**Search over share of Sb replaced by P for a given Young's modulus of GaSb (zinc blende)**

For GaSb (zinc blende), the share of Sb replaced by P is sought at which the Young's modulus equals 128.8 GPa within 3.0 GPa. The search uses PBE as implemented in VASP 6.6.1. Runs may be carried out at 0, 25, 50, 75 and 100 %, and at no other settings.

At 25 %, the starting point, the result is 78.9 GPa. The value is too low. With only one point there is no indication of direction, so a second run follows at 75 %, giving 106.2 GPa. The step helped but fell short, and so 100 %, beyond it, is tried next. It gives 127.5 GPa. The result is within tolerance, which concludes the search.